# The minimum optical phonon frequency of TaN (WC type) as a function of biaxial strain in the (0001) plane

Using PBE in SIESTA 5.4.2, we search for the biaxial strain in the (0001) plane that gives TaN (WC type) a minimum optical phonon frequency of 539.6 cm⁻¹, within a tolerance of 3.0 cm⁻¹. Calculations can be done at -2.4, -1.2, 0, +1.2 and +2.4 % and at no other settings.

A first run at +1.2 % comes out at 503.3 cm⁻¹. The value is too low, and one run alone does not show the direction, so we add a run at 0 %. Result: 518.3 cm⁻¹. A linear estimate from the last two points puts the target near −1.7 %, so we run at −1.2 %, the closest setting, and get 525.9 cm⁻¹. The last two runs, joined by a straight line, point to roughly −3.4 %. We take −2.4 %, the nearest option, which gives 541.4 cm⁻¹. That is within the tolerance, so the search ends here after four runs.